**Finding the biaxial strain in the (0001) plane that gives SiGe7 (P3m1) a chosen volume per atom**

My aim was to find the biaxial strain in the (0001) plane for which the volume per atom of SiGe7 (P3m1) comes to 23.27 Å³ with an accuracy of 0.04 Å³. I did this with PBE in CP2K 2026.2. I could only run the calculations at -1, -0.5, 0, +0.5 and +1 %.

The first calculation was at +0.5 %, and the result was 23.65 Å³.

The value so far was too high. Since stretching a crystal usually gives it more volume, I moved to -0.5 %, which gave 23.26 Å³.

That is close enough to the target of 23.27 Å³, and the search ended after two runs.